## Finding the biaxial strain in the (100) plane that gives PtRhMo2 (Pmm2) a set density of states near the Fermi level

We want the biaxial strain in the (100) plane at which the density of states near the Fermi level of PtRhMo2 (Pmm2) reaches 0.90 states/eV per atom, within 0.01 states/eV per atom. PBEsol calculations in GPAW answer this. Our data set gives results at -1.6, -0.8, 0, +0.8 and +1.6 % only.

The search starts at 0 %, with a result of 0.86 states/eV per atom. We fall short of the target. A second run at +1.6 % shows the direction. It gives 0.92 states/eV per atom. Fit a straight line to the last two points. It predicts the target at about +1.07 %. At +0.8 %, the nearest setting, we obtain 0.89 states/eV per atom. This lies within the tolerance of the target, so the search ends.